Which of 12 crystals of space group Pa-3 has a volume per atom of 8.863 Å³, within 0.600 Å³? The volume per atom is calculated with MACE-MPA-0 in MACE 0.3.16, one candidate at a time.

Before the search begins, the mean atomic mass is already available for every candidate, as shown below.

| candidate | mean atomic mass (u) |
|---|---|
| RhTe2 | 119.37 |
| AuSb2 | 146.83 |
| TiO2 | 26.62 |
| RuSe2 | 86.34 |
| GeO2 | 34.88 |
| NbO2 | 41.63 |
| CoS2 | 41.02 |
| PtAs2 | 114.97 |
| HfO2 | 70.16 |
| AgAs2 | 85.90 |
| HfTe2 | 144.56 |
| PbO2 | 79.73 |

For crystals of space group Pa-3, previous results suggest a simple guide: where the mean atomic mass is higher, the volume per atom is mostly larger as well. The candidates are picked with this in mind. The search starts with RhTe2, which gives 23.092 Å³. Because this is too high, we try GeO2, which has a lower mean atomic mass (34.88 u), and obtain 9.041 Å³. This crystal is the one that was looked for, so the search ends here.